**SiC (zinc blende): setting the minimum direct gap by means of the strain along [111] under uniaxial stress**

A search was made for the strain along [111] under uniaxial stress at which the minimum direct gap of SiC (zinc blende) equals 5.49 eV to within 0.02 eV, using HSE06 as implemented in VASP 6.6.1. The underlying structures are those obtained from an earlier relaxation with PBEsol. Calculations are available only at 0, +1.5, +3 and +4.5 %, so the search is confined to these settings.

At +4.5 %, the initial run yields 5.37 eV. With the first run placed at one end of the range of settings and its result too low, the remaining candidates all lay on one side, and the following run, at +3 %, gave 5.50 eV.

This lies within the tolerance, and the search ended there. Interpolated between the runs, the setting for exactly 5.49 eV lies at about +3.12 %.